Among 12 single layers, one with a work function of 5.690 eV is wanted. Results within 0.040 eV count as a match. The work function comes from PBEsol calculations in VASP, done for one candidate after another.

Earlier calculations provide the mean nearest-neighbour distance of all candidates. These values are listed below.

```
candidate    mean nearest-neighbour distance (Å)
ZrTiSe4                                   2.5757
Ta3Se4S2                                  2.5092
ZrTi2Se6                                  2.5487
Zr2WSnSe8                                 2.5921
NbWS4                                     2.4108
NbPtSe2S2                                 2.4518
Hf3Te2Se2S2                               2.6113
Ta2WS6                                    2.4201
TiVS4                                     2.3503
ZrHfTi2Se8                                2.5729
NbFeSe4                                   2.4231
CoClO                                     1.9866
```

The choice of candidate follows earlier results. For single layers, the work function mostly falls as the mean nearest-neighbour distance rises.

The first crystal to be calculated is NbPtSe2S2. It gives 5.009 eV. Since the value is too low, the search moves to a smaller mean nearest-neighbour distance. The next candidate is CoClO, with 1.9866 Å. It gives 5.680 eV. The result lies within the tolerance. This crystal is the answer, found after two runs.